The question is: what biaxial strain in the (110) plane brings the minimum direct gap of CdGeP2 (I-42d) to 1.550 eV, to within 0.020 eV? The calculations use rMGGAC in VASP. The structures used here are not relaxed with the same method. They were relaxed earlier with HSE06. Only the following settings can be used in a run: -3, -2, -1 and 0 %.

At 0 %, the first run gives 1.990 eV. The result of the first run, made at the edge of the range of settings, was above the target. This leaves settings on one side only. Of these, -1 % is run next, with the result 1.879 eV. The result moved toward the target but did not reach it. So we go further, to -2 %, and get 1.736 eV. The linear estimate from the last two runs is about -3.3 %. At -3 %, the nearest available setting, the result is 1.549 eV. No further runs are needed, because this value is within the tolerance. In total, the search took four runs.